We search 10 crystals that contain hafnium for one whose formation energy equals -0.38 eV/atom within 0.09 eV/atom. Each candidate in turn gets a calculation with r2SCAN in GPAW. Earlier calculations provide the following values of the mean nearest-neighbour distance for the candidates.

```
candidate  structure  mean nearest-neighbour distance (Å)
HfTiC2          R-3m                               2.2324
ScHf5          P-62m                               3.1277
HfWO4           P2_1                               2.0539
HfSiO4      I4_1/amd                               1.7123
Hf3Nb3C4        P3m1                               2.2038
HfTiS4         I-4m2                               2.4394
Hf3CN2         P-3m1                               2.2644
HfTiSi3Ge         Cm                               2.5443
HfTi3Ge4        Pmmm                               2.6299
HfTi7Si8        Fmmm                               2.6249
```

To choose among the candidates, the search uses what earlier results show for crystals that contain hafnium, namely that a larger mean nearest-neighbour distance mostly comes with a higher formation energy. For HfSiO4, the first candidate, the calculated formation energy is -3.41 eV/atom. A larger mean nearest-neighbour distance should raise the value, so we try HfTi7Si8 (2.6249 Å) and find -0.51 eV/atom. The last two points, on a straight line, place the target near a mean nearest-neighbour distance of 2.6658 Å. We choose HfTi3Ge4, whose mean nearest-neighbour distance of 2.6299 Å comes closest, and obtain -0.48 eV/atom. Too low, so we pick a crystal with a larger mean nearest-neighbour distance, namely ScHf5 at 3.1277 Å. It yields -0.01 eV/atom. The search ends here without a match. The results so far, together with the rule that guides the search, place the wanted crystal at a mean nearest-neighbour distance between 2.6299 Å and 3.1277 Å, but none of the untried candidates falls in that range. The closest result is that of HfTi3Ge4, at -0.48 eV/atom.